This search targets a density of 5.35 g/cm³, within 0.01 g/cm³, for MgSnTeSe (P4/mmm), varying the strain along [110] under uniaxial stress. All runs use PBE in GPAW. Calculations are available only at the following settings: -1.5, -0.75, 0, +0.75 and +1.5 %.

The first run, at +0.75 %, gives 5.30 g/cm³.

It is known that stretching a crystal usually lowers its density. As the value was too low, the search moved to 0 %, and the result was 5.32 g/cm³.

The direction was correct but the step too small. Continuing to -1.5 % gives 5.38 g/cm³.

Linear estimation from the last two runs places the target near -0.75 %. The closest available setting, -0.75 %, gives 5.35 g/cm³.

This is within the tolerance, and the search was stopped after four runs.